### Determination of the pressure at which HfO2 (P2_1/c) attains a specified volume per atom

A value of the pressure is sought for which HfO2 (P2_1/c) has a volume per atom of 10.927 Å³, within 0.030 Å³. The volume per atom is calculated with PBEsol using VASP 6.6.1. Only the settings 0, 3, 6 and 9 GPa can be used for runs.

The initial run is carried out at 0 GPa and gives 11.284 Å³. A value that is too high has been obtained up to this point. Given that pressure lowers the volume per atom, the next run is made at 6 GPa. The result is 10.907 Å³. The tolerance is met, and no further runs are needed. In all, two runs were made.